### The biaxial strain in the (100) plane that gives Cu6SbAsS8 (Pm) a chosen density

This entry records a search for the biaxial strain in the (100) plane at which Cu6SbAsS8 (Pm) attains a density of 4.80 g/cm³ to within 0.01 g/cm³, using PET-OMAD-S in UPET. Calculations for this entry are available only at -2.4, -1.2, 0, +1.2 and +2.4 %.

At +1.2 %, the starting point, the calculation yields 4.65 g/cm³.
The value so far is too low, and since stretching a crystal usually lowers its density, the next setting to try is -1.2 %, which gives 4.80 g/cm³.
This result lies within the tolerance, and the search ends.